Target: a formation energy of −0.56 eV/atom, within 0.10 eV/atom, among 10 crystals that contain tantalum. Method: r2SCAN in the unnamed code, one candidate per run. The following table lists the candidates with their mean atomic mass, which is known beforehand.

```
candidate,mean atomic mass (u)
TaNb2VC4 (I-4m2),58.2
Ta2Al3Ni (R-3m),83.6
LuTaO4 (P2/c),70.0
HfTiTaN3 (P-3m1),74.9
Ta2O5 (Pbam),63.1
TaNbAg2O6 (R3),58.6
TaAlCu2 (P4/mmm),83.8
Ta3W2C5 (Immm),97.1
TaPtSi2 (Pmn2_1),108.0
Sr2HfTaO6 (P4/mmm),63.1
```

Earlier results for crystals that contain tantalum show that those with a higher mean atomic mass mostly have a higher formation energy. This guides the choice of the next candidate.

The first candidate is Ta3W2C5, with a formation energy of −0.35 eV/atom. The value is too high, so the search turns to a lower mean atomic mass: TaAlCu2, at 83.8 u, gives −0.13 eV/atom. This runs against the rule of thumb: the result for TaAlCu2 lies further from the target. The mean atomic mass is therefore not the only thing that matters, and the search proceeds. Since the value is too high, the next crystal should have a lower mean atomic mass. The choice is HfTiTaN3, at 74.9 u, and it yields −1.60 eV/atom. Assuming a linear relation through the last two results, the target corresponds to a mean atomic mass of about 81.2 u. The remaining candidate closest to this is Ta2Al3Ni, with a mean atomic mass of 83.6 u, and it yields −0.52 eV/atom. This value satisfies the tolerance, and the search among the crystals stops with this one.